**Screening crystals that contain caesium for a chosen value of the band gap**

Which of 14 crystals that contain caesium has a band gap of 3.702 eV, to within 0.300 eV? We calculate the band gap with HSE06 in VASP 6.6.1, one candidate at a time. We take the structures as relaxed with PBE, a separate method from the one behind the tabulated values. The table below gives the known mean atomic mass of each candidate.

| candidate | mean atomic mass (u) |
|---|---|
| Cs2GaTlCl3F3 (R3m) | 70.33 |
| CsKAgSbCl6 (F-43m) | 61.43 |
| Cs3ScI6 (Fm-3m) | 120.51 |
| CsRbHfF6 (P3m1) | 56.76 |
| Cs2SnI3Cl3 (Fmm2) | 96.84 |
| Cs2CdF4 (I4/mmm) | 64.89 |
| Cs2TeI6 (Fm-3m) | 128.31 |
| CsTlI3 (Fm-3m) | 143.60 |
| Cs2Sc2SO3 (R-3m) | 54.47 |
| CsH (CsCl type) | 66.96 |
| CsNaCl2 (Cmcm) | 56.70 |
| CsPbCl3 (Amm2) | 89.29 |
| CsCdF3 (cubic perovskite) | 60.46 |
| Cs2HfF6 (P-3m1) | 62.03 |

Among crystals that contain caesium, a higher mean atomic mass has mostly gone together with a smaller band gap in earlier results, and we use this to choose.

Our first choice is CsTlI3. Its band gap is 0.000 eV.

To bring the value up, we pick Cs2SnI3Cl3, whose mean atomic mass of 96.84 u is lower. This yields 1.695 eV.

That is too low, so next we take a crystal with a lower mean atomic mass: Cs2GaTlCl3F3, whose mean atomic mass is 70.33 u. It gives 2.075 eV.

The result lies below the target. We therefore move to Cs2Sc2SO3, with a lower mean atomic mass of 54.47 u, and obtain 4.050 eV.

The linear estimate from the last two results places the target near a mean atomic mass of 57.26 u. The closest remaining candidate is CsRbHfF6, at 56.76 u, which yields 9.240 eV.

This is a step in the wrong direction: CsRbHfF6 departs from the target despite the rule of thumb. So the mean atomic mass does not decide everything, and we carry on. To bring the value down, we pick CsH, whose mean atomic mass of 66.96 u is higher. This yields 3.547 eV.

This is the crystal we were looking for, and the search ends here.